**On the pressure required for a given density of Cs2AuPtO6 (Fm-3m)**

The task is to find the pressure at which the density of Cs2AuPtO6 (Fm-3m) reaches 9.008 g/cm³, within 0.070 g/cm³. This is answered by calculations with PBE in Quantum ESPRESSO 7.5. A run may be performed at each of the settings 0, 5, 10, 15 and 20 GPa, but at no other setting.

Starting at 15 GPa, the calculation gives 9.317 g/cm³. The current value is too high. It is known that pressure raises the density, so the search continues with 5 GPa, which yields 8.650 g/cm³.

A linear estimate from the last two results places the target at about 10.4 GPa. The closest setting available, 10 GPa, gives 9.015 g/cm³. This result is acceptable within the tolerance, which ends the search.